Search over strain along [001] under uniaxial stress for a target mean nearest-neighbour distance in Zr2Hf3N5 (C2/m)

The task is to find the strain along [001] under uniaxial stress at which the mean nearest-neighbour distance of Zr2Hf3N5 (C2/m) reaches 2.2522 Å, within 0.0010 Å, using PBE calculations in VASP. Runs are possible at -2.4, -1.6, -0.8 and 0 % only, so the answer has to be one of these settings.

The search begins at 0 %, with a result of 2.2565 Å.

With the value too high, the choice of the next setting follows from the fact that stretching a crystal usually moves its atoms apart. It is -0.8 %, with a result of 2.2523 Å. This is within the tolerance, and the search ends after two runs.